## Selecting among crystals of space group Pm-3m by transverse speed of sound

Which of the 10 crystals of space group Pm-3m has a transverse speed of sound of 3.5 km/s? A result within 0.1 km/s is accepted, and the transverse speed of sound is obtained for each candidate separately from PBEsol calculations in Quantum ESPRESSO.

For each candidate, the volume per atom has been calculated previously. These values are collected in the table.

```
candidate  volume per atom (Å³)
Na3IO                    20.427
Cs3KCl4                  38.797
K3SeF                    25.915
Sc3InN4                  11.514
Na4H3F                   13.360
RbLi3I4                  33.748
TiNb3H8                   7.497
Cr3GaO                   10.809
Na3LiBr4                 24.748
K3NaH4                   19.952
```

The selection is guided by earlier results for crystals of space group Pm-3m, in which a larger volume per atom mostly accompanies a lower transverse speed of sound. A first calculation is made for Cr3GaO, giving 4.1 km/s. A value above the target calls for a crystal with a larger volume per atom. The choice falls on Na4H3F (13.360 Å³), which yields 3.6 km/s. This crystal meets the target within the tolerance, and no further candidates are examined after two runs.